Finding the share of Sn replaced by Si that gives GeSn (Fmmm) the wanted mean nearest-neighbour distance

The question is at which share of Sn replaced by Si the mean nearest-neighbour distance of GeSn (Fmmm) reaches 2.73 Å, within 0.01 Å. I answered it with MACE-MPA-0 calculations in MACE. The calculations can only be done at 0, 25, 50, 75 and 100 %. Any answer has to come from that set.

The first run, at 50 %, gives 2.65 Å. That falls short of the target. To find the direction, the second run is at 0 %, giving 2.73 Å. This one is inside the tolerance, which ends the search.